**Screening crystals that contain silicon for a target minimum direct gap**

Among 11 crystals that contain silicon, the aim is a minimum direct gap of 1.1 eV (tolerance 0.2 eV). Candidates are calculated one by one using HSE06@PBE in GPAW 26.7.0. The structures used here were obtained from an earlier relaxation with LDA. The mean atomic mass of each candidate is already known and listed below.

| candidate | structure | mean atomic mass (u) |
|---|---|---|
| MgSiO3 | Pnma | 20.08 |
| Si3Ge3N8 | C2 | 29.59 |
| SiGe | P3m1 | 50.36 |
| Si2GeO6 | C2 | 24.98 |
| Mg2SiSnN4 | I-4 | 31.43 |
| Zr2SiGeO8 | I-4 | 34.26 |
| SiGeO4 | Cmmm | 27.45 |
| Si3Ge3N8 | Imm2 | 29.59 |
| Si7GeC8 | P3m1 | 22.83 |
| Hf5SiN8 | I-4 | 73.76 |
| HfSi4GeN8 | R3m | 33.97 |

Guided by earlier results for crystals that contain silicon, in which the minimum direct gap is mostly smaller where the mean atomic mass is higher, the search proceeds accordingly.

1. The search begins with Si3Ge3N8 (C2). Its calculated minimum direct gap is 4.9 eV.
2. Too high: the next candidate needs a higher mean atomic mass. SiGe, at 50.36 u, yields 1.2 eV.

SiGe gives 1.2 eV, which meets the target of 1.1 eV. In total, two runs were needed.